Which of the crystals that contain silicon reaches the wanted shear modulus

This workflow searches 10 crystals that contain silicon for one whose shear modulus equals 58.2 GPa to within 4.0 GPa, calculating candidates one after another with GFN1-xTB in tblite.

Earlier calculations already provide the volume per atom for every candidate, and these values are collected in the following table.

| candidate | volume per atom (Å³) |
|---|---|
| Ti3SiS8 (C2/m) | 16.83 |
| Si7GeSn4 (Pm) | 25.17 |
| SiGe3Sn2 (Cm) | 26.36 |
| Si5SnC6 (P31m) | 11.57 |
| SiGe9Sn2 (Cm) | 25.22 |
| Si5GeSn2 (R3m) | 24.57 |
| Si2Ge3Sn (Imm2) | 24.60 |
| SiGe2 (Cmcm) | 23.53 |
| Si5SnN8 (F-43m) | 9.44 |
| Si4GeSn3 (P2) | 24.79 |

In earlier results for crystals that contain silicon, crystals whose volume per atom is larger mostly have a shear modulus that is lower, which serves as a guide for the selection.

The first candidate is Si7GeSn4, whose shear modulus comes out as 25.8 GPa.

With the last result too low, Ti3SiS8 is chosen next for its smaller volume per atom of 16.83 Å³. Its calculation gives 59.1 GPa.

The result matches the target of 58.2 GPa within the tolerance, so the search stops with this crystal.